Using r2SCAN in the unnamed plane-wave code, the density is calculated candidate by candidate until one of the 12 crystals of space group P6/mmm comes within 0.40 g/cm³ of 4.08 g/cm³.

The following table lists the known mean atomic mass of each candidate.

```
candidate  mean atomic mass (u)
Nb                           93
Ta4Al3                      115
Ni3Sn2Sb                     89
LaRu2                       114
YPt6B2                      142
In2Ni3Ag                     86
Cu2W                        104
HfSi2                        78
HfCo6Ge6                     74
Ni3CuSn2                     80
Sc                           45
LaRh3Si2                     84
```

Guided by earlier results for crystals of space group P6/mmm, the search assumes that a higher mean atomic mass mostly means a higher density. First in line is Ta4Al3, with a density of 11.54 g/cm³. The result exceeds the target. Moving to a lower mean atomic mass, the next candidate is Sc (45 u), which gives 3.03 g/cm³. Too low. The search turns to HfCo6Ge6, whose mean atomic mass of 74 u is higher, and finds 9.64 g/cm³. The search closes here with no crystal found, after three runs. Expected range for mean atomic mass, from the results and the search rule: 45 u to 74 u. No candidate that is still untried lies within it. Closest result: 3.03 g/cm³, for Sc.